Finding the biaxial strain in the (001) plane at which SiC7 (P-43m) reaches a set density

Question: which biaxial strain in the (001) plane gives SiC7 (P-43m) a density of 3.337 g/cm³, within 0.008 g/cm³? It is answered by runs with PET-OMat-S in UPET. The setting must be one of 0, +0.8, +1.6 and +2.4 %, as no other runs are possible.

Starting at 0 %, the result is 3.354 g/cm³.

Known from physics: stretching a crystal usually lowers its density. With the current value too high, the search moves to +1.6 % and obtains 3.272 g/cm³.

The target lies between the results at 0 % and +1.6 %, so +0.8 %, between the two, comes next and gives 3.313 g/cm³.

The target of 3.337 g/cm³ lies between the results for 0 % and +0.8 %, which are neighbouring settings, but neither result is within the tolerance. The closest is 0 %, with 3.354 g/cm³. A straight line between the two results reaches the target at about +0.33 %.